**Searching crystals that contain copper for a target density**

This search goes through 16 crystals that contain copper looking for a density of 5.15 g/cm³ within 0.20 g/cm³. The density of each candidate comes from a separate PBEsol calculation in VASP 6.6.1. Each candidate's mean atomic mass is available from the outset and is listed below.

| candidate | structure | mean atomic mass (u) |
|---|---|---|
| CuAuHg2Si2 | F222 | 120 |
| MnCu2PtS4 | I-42m | 63 |
| Cu5PdAs2P2 | Fmm2 | 64 |
| In4NiCu | I422 | 97 |
| InCuAu2Sn4 | P2/m | 131 |
| MgCu2Te3 | P3m1 | 89 |
| AlCuO2 | P6_3/mmc | 31 |
| CoNi6Cu | P4/mmm | 59 |
| Mg3CdCu8 | P-4m2 | 58 |
| TiAlCu | I4mm | 46 |
| NaCuO2 | C2/m | 30 |
| Sc3CuAu2Si3 | Amm2 | 75 |
| Ba2CuIO2 | R-3m | 83 |
| CuWO3 | cubic perovskite | 59 |
| Al5Ni2Cu2Ir | Cm | 57 |
| In2Ni6CuAu3 | Pmm2 | 103 |

The search draws on a trend seen in earlier results for crystals that contain copper: a higher mean atomic mass mostly comes with a higher density.

First up is TiAlCu. The calculation gives a density of 5.43 g/cm³. We need to come down, so we try AlCuO2, whose mean atomic mass of 31 u is lower. The calculation gives 5.13 g/cm³. That matches 5.15 g/cm³ within the tolerance, so this crystal is the one, found after two runs.